The aim is to determine at which share of In replaced by Ga the lattice parameter a of In8Se5S3 (single layer) reaches 3.94 Å, within 0.01 Å. This is addressed with calculations at the PBE level in GPAW. Calculations are available only at 0, 25, 50, 87.5 and 100 %.

Initially, a run is made at 50 %. It returns 3.86 Å. The value lies below the target, but with only one point the direction in which to proceed is undetermined. A run at 0 % gives 4.01 Å. A linear estimate from the last two runs places the target at about 23 %. The run is made at 25 %, the nearest available setting, and gives 3.94 Å. This satisfies the tolerance. The search therefore ends, having required three runs in total.